Which of 11 point defects in crystals that contain hafnium comes to a substitution energy of 2.3 eV, give or take 0.2 eV? To find out, r2SCAN calculations in the unnamed plane-wave code are run for one candidate at a time.

Earlier calculations give the change in volume per atom of each candidate, as listed in the table below.

| candidate | crystal structure | defect | change in volume (%) |
|---|---|---|---|
| Hf8C5 | R-3m | Zr-doped, cell of 26 atoms | 0.32 |
| HfP | P6_3/mmc | S-doped, cell of 32 atoms | −0.26 |
| ZrHf2Ti2N5 | C2/m | Sn-doped, cell of 30 atoms | 2.13 |
| ZrHfH4 | Imma | Ta-doped, cell of 24 atoms | −2.29 |
| Hf3TiO8 | P-43m | Y-doped, cell of 48 atoms | 1.82 |
| HfTa4C5 | R-3m | Zr-doped, cell of 40 atoms | 0.21 |
| HfGeO4 | I4_1/a | Zr-doped, cell of 24 atoms | 0.37 |
| ZrHfC2 | R-3m | B-doped, cell of 28 atoms | 0.73 |
| Hf4InN3 | P6_3/mmc | C-doped, cell of 48 atoms | 0.30 |
| HfSiN2O | P2_1 | Ga-doped, cell of 30 atoms | 2.42 |
| HfMoAs4 | Cm | Zn-doped, cell of 36 atoms | −0.04 |

Within point defects in crystals that contain hafnium, previous results suggest that a larger change in volume per atom usually comes with a higher substitution energy, so the change in volume per atom serves as a guide.

First to be calculated is Sn-doped ZrHf2Ti2N5, which comes out at 6.3 eV. Since the result lies above the target, the next candidate should have a smaller change in volume per atom. The crystal S-doped HfP, with −0.26 %, gives 0.0 eV. Following a straight line through the last two results, the target should lie at a change in volume per atom of about 0.61 %. The nearest candidate still available is B-doped ZrHfC2, with 0.73 %, and it gives 1.4 eV. By a linear estimate from the last two results, the target corresponds to a change in volume per atom near 1.37 %. The closest remaining candidate is Y-doped Hf3TiO8 (1.82 %), which yields 2.4 eV. The calculation for Y-doped Hf3TiO8 gives 2.4 eV, close enough to 2.3 eV. In all, four runs were needed.